**Matching a target mean nearest-neighbour distance within a set of crystals of four elements**

Which of 9 crystals of four elements has a mean nearest-neighbour distance of 2.25 Å (tolerance 0.03 Å)? Candidates are evaluated sequentially with PET-MAD-S 1.6 in UPET.

The mean atomic mass of each candidate is known beforehand and listed below.

\begin{tabular}{lrr}
\hline
candidate & structure & mean atomic mass (u) \\
\hline
Sr2ZrAs4C & C2/m & 72 \\
Hf2TiNbC4 & C2/m & 68 \\
Al2InSb2As & P3m1 & 81 \\
MgGePb2N4 & I-4 & 71 \\
SrCu4TeC & R3m & 69 \\
NaScBi2Sb2 & Amm2 & 122 \\
La2CuPdSb4 & P-4m2 & 117 \\
TaNbAsN & Cm & 91 \\
Ta3Nb3CN2 & P3 & 96 \\
\hline
\end{tabular}

The selection is guided by earlier results for crystals of four elements: in these, mean atomic mass and mean nearest-neighbour distance mostly increase together.

1. The first candidate, La2CuPdSb4, gives a mean nearest-neighbour distance of 2.95 Å.
2. This is above the target, so the next candidate has a lower mean atomic mass: Al2InSb2As, with a mean atomic mass of 81 u. It gives 2.63 Å.
3. The next candidate, Hf2TiNbC4, has a lower mean atomic mass of 68 u, chosen because the last result was too high. Its result is 2.24 Å.

With this result, the crystal matching the target of 2.25 Å is found.